Search over biaxial strain in the (001) plane for the volume per atom of LiAg3Cl4 (C2/m)

The question was at which biaxial strain in the (001) plane the volume per atom of LiAg3Cl4 (C2/m) reached 21.00 Å³, within 0.04 Å³. It was answered with PET-MAD-S 1.6 calculations in UPET. Runs were available for -1.5, 0, +1.5 and +3 %, and only for these.

A first run was made at 0 %. It gave 20.43 Å³.
+3 % was run next and gave 20.98 Å³. It lay on the side indicated by physics, since stretching a crystal usually gives it more volume and the value so far had been too low.
This was within the tolerance, and the search ended after two runs.